We now ask which of 11 crystals of space group R3m that contain selenium has a bulk modulus of 32.34 GPa, within 1.00 GPa, calculating the bulk modulus for one candidate at a time with PBEsol+D3 in SIESTA 5.4.2.

The following table summarises the volume per atom for all candidates, as obtained in earlier calculations.

| candidate | volume per atom (Å³) |
|---|---|
| ZnCd3SeS3 | 23.2 |
| MgCdSe2 | 26.9 |
| In2TeSe | 31.6 |
| ZnSnSe2 | 25.9 |
| Ga2TeSe | 26.9 |
| MgZnSe2 | 24.1 |
| InBiTeSe2 | 27.3 |
| Al2TeSe | 27.4 |
| ZnCdSe2 | 25.1 |
| MgGaInSe4 | 25.2 |
| BiSbSe3 | 26.8 |

For crystals of space group R3m that contain selenium, earlier results suggest that the volume per atom and the bulk modulus tend to move in opposite directions: a larger volume per atom mostly comes with a lower bulk modulus. This helps us choose among the candidates.

For the first candidate, MgGaInSe4, the bulk modulus comes to 50.31 GPa. This is too high, so a crystal with a larger volume per atom is chosen next: Al2TeSe, with a volume per atom of 27.4 Å³. It gives 32.20 GPa. That falls within the tolerance, so the search ends here with this crystal after two runs.